The maximum zone-centre phonon frequency without LO shift across crystals of space group P4/nmm and how to locate a target value

Among 10 crystals of space group P4/nmm, we look for a maximum zone-centre phonon frequency without LO shift of 229.10 cm⁻¹, within 10.00 cm⁻¹. The maximum zone-centre phonon frequency without LO shift of each candidate is calculated in turn, with MACE-MPA-0 in MACE 0.3.16.

The mean atomic mass of all candidates is known beforehand and is given in the table.

| candidate | mean atomic mass (u) |
|---|---|
| TaNb | 137 |
| SrGeN2 | 47 |
| PdSiGe | 69 |
| CoCu | 61 |
| As2Te2O | 84 |
| LaSbSe2O | 87 |
| EuPdRuAs2 | 102 |
| LaCuPS | 66 |
| ZrHfN2 | 74 |
| CoNiSn4 | 99 |

We can use what is known about crystals of space group P4/nmm. In earlier results, those with a higher mean atomic mass mostly had a lower maximum zone-centre phonon frequency without LO shift, and we choose the next candidate accordingly.

1. Our first calculation is for LaSbSe2O, with a result of 439.91 cm⁻¹.
2. Since we are above the target, we move to a higher mean atomic mass. The candidate is EuPdRuAs2 (102 u), and it gives 223.36 cm⁻¹.

This crystal meets the target of 229.10 cm⁻¹ within the tolerance, so it is the one we were looking for. The search took two runs.